### Adjustment of share of V replaced by Hf to set the Sommerfeld coefficient of VCo (CsCl type)

The aim was to find the share of V replaced by Hf at which the Sommerfeld coefficient of VCo (CsCl type) reached 11.05 mJ/(K²·mol of atoms), within 0.30 mJ/(K²·mol of atoms). This was answered with PBEsol+DMFT calculations in w2dynamics 1.1.5 on the bands of Quantum ESPRESSO 7.5. These calculations used structures relaxed previously with r2SCAN. The DMFT results are for the paramagnetic state at 600 K. The set of settings was fixed in advance at 0, 25, 50, 75 and 100 %, so runs could be made at these values only.

The first run, at 75 %, gave 10.23 mJ/(K²·mol of atoms). Too low so far. One run alone could not show the direction, and a second was made at 50 %, with 11.60 mJ/(K²·mol of atoms). Results for 50 % and 75 %, neighbouring settings, fell on either side of 11.05 mJ/(K²·mol of atoms), both outside the tolerance, so no setting was found. The result for 50 %, 11.60 mJ/(K²·mol of atoms), was the closest. On a straight line between the two results the target would be reached at about 60 %.